# Adjustment of thickness of a film with (010) faces to set the band gap of MgZn2CdS4 (Cm)

At what thickness of a film with (010) faces does the band gap of MgZn2CdS4 (Cm) equal 2.272 eV to within 0.040 eV? This is determined by LDA calculations in GPAW 26.7.0. Before the calculations reported here, each structure was relaxed using r2SCAN. The set of permitted settings is restricted to 3.9, 5.9, 7.8 and 9.8 Å.

A first calculation at 7.8 Å returns 2.367 eV. The value is above the target. To find which way the setting must move, a second run is made at 5.9 Å, which gives 2.416 eV. Because the last step increased the distance to the target, the next run is made on the other side, at 9.8 Å. It yields 2.250 eV. With this result the target of 2.272 eV is reached within the tolerance, and the search stops.